Aim: find the biaxial strain in the (010) plane at which WMo (Cmmm) has a minimum optical phonon frequency of 146.5 cm⁻¹, within 2.0 cm⁻¹. Method: PET-OMat-S, run in UPET. Calculations are limited to -2, -1, 0, +1 and +2 %.

Starting at 0 %, the value comes out at 137.4 cm⁻¹. Too low. The direction is not yet known, so a second run is made at +2 %. It gives 118.2 cm⁻¹. The last two runs, joined by a straight line, point to about -0.9 %. The run is made at -1 %, the nearest setting, and gives 147.4 cm⁻¹. The result is within the tolerance. The search is complete after three runs.